The task was to find the strain along [100] under uniaxial stress that brought the uniaxial stress of Ta2O5 (Pmmn) to −1.4 GPa, within 0.3 GPa. Each run was a PBEsol calculation done in VASP 6.6.1. We could only run calculations at -1, -0.5, +0.5 and +1 %, so we limited the search to these settings.

We began with a run at +0.5 %, which gave 1.3 GPa.
At this point the value was too high. We knew that more stretching needs more tensile stress, so we chose −0.5 % as the next setting, on the side that this pointed to. It gave −1.3 GPa.
The value lay within the tolerance, and the search was complete after two runs.